The task is to find the biaxial strain in the (001) plane that gives LiZnPS4 (I-4) a minimum direct gap of 3.17 eV within 0.01 eV. Each run is an r2SCAN calculation in GPAW. Before these calculations, the structures had been relaxed with PBEsol. Only -4.5, -3, -1.5 and 0 % are available as settings for the runs.

I started at 0 %, which gives 3.43 eV. The first result, taken at the outermost setting, exceeded the target. The search can only move one way from there, so -3 % followed, giving 3.25 eV. From the last two runs, a linear estimate lands at about -4.3 %. At -4.5 %, the closest setting available, the result is 3.17 eV. That meets the target within the tolerance, and the search ends there.